Which of 8 crystals that contain copper has a maximum atomic spin moment of 3.857 μB, within 0.030 μB? To answer this, the candidates are calculated one at a time with PBE in the unnamed code. The crystal structures had been relaxed with PBEsol before these calculations. The following table collects known values. It lists the density of states near the Fermi level of each candidate, as found in earlier calculations.

| candidate | structure | DOS within 0.2 eV of the Fermi level (states/eV per atom) |
|---|---|---|
| NbCo2Cu | P3m1 | 0.89 |
| TiCo2Cu | P3m1 | 0.91 |
| Mn3Cu2PtSb3 | P3m1 | 0.39 |
| HfCo2Cu | P3m1 | 0.88 |
| CoNi2Cu4Pt | P4/mmm | 1.16 |
| Co2CuW | P3m1 | 1.08 |
| TaCo2Cu | P3m1 | 0.97 |
| FeCu | R-3m | 0.87 |

The choice is guided by earlier results. For crystals that contain copper, those with a higher density of states near the Fermi level mostly show a smaller maximum atomic spin moment. HfCo2Cu is the first candidate. Its maximum atomic spin moment is 1.751 μB. This falls short of the target. The next crystal, Mn3Cu2PtSb3, has a lower density of states near the Fermi level of 0.39 states/eV per atom. Its result is 3.871 μB. The value is close enough to 3.857 μB. This crystal is therefore the answer.